Reaching a target transverse speed of sound in BeTe (zinc blende) by adjusting the share of Te replaced by S

The question here is at which share of Te replaced by S the transverse speed of sound of BeTe (zinc blende) reaches 4.1 km/s, within 0.1 km/s. We answer it with PBEsol calculations in VASP 6.6.1. The available settings are limited to 0, 25, 50, 75 and 100 %.

At 25 %, the first calculation yields 3.1 km/s.

That is too low, and a single run doesn't tell us which way to go, so a second run is made at 75 %. It gives 4.1 km/s.

This lies within the tolerance around the target of 4.1 km/s, and the search stops after two runs.